Search among 10 crystals of space group Cm for a minimum direct gap of 0.310 eV, within 0.070 eV. Each minimum direct gap is calculated separately, with revPBE in SIESTA. The atomic positions and cells were relaxed with PBE before this step.

The mean atomic mass of each candidate is already known:

| candidate | mean atomic mass (u) |
|---|---|
| Y2ScBN4 | 36 |
| Zn2Al3GaO8 | 29 |
| Y2InBN4 | 45 |
| Zn2Al3InO8 | 32 |
| B6PN5 | 14 |
| Ga3AlN4 | 37 |
| AlGaInN3 | 42 |
| Y2AlBN4 | 34 |
| ZrTi3O8 | 30 |
| ScZn2Al3O8 | 27 |

In crystals of space group Cm, the minimum direct gap is mostly smaller where the mean atomic mass is higher. Earlier results show this, and we use it to choose. Start with AlGaInN3. Result: 1.301 eV. The last result is too high. So a crystal with a higher mean atomic mass is next: Y2InBN4, with 45 u. It gives 0.347 eV. This is the crystal that was sought.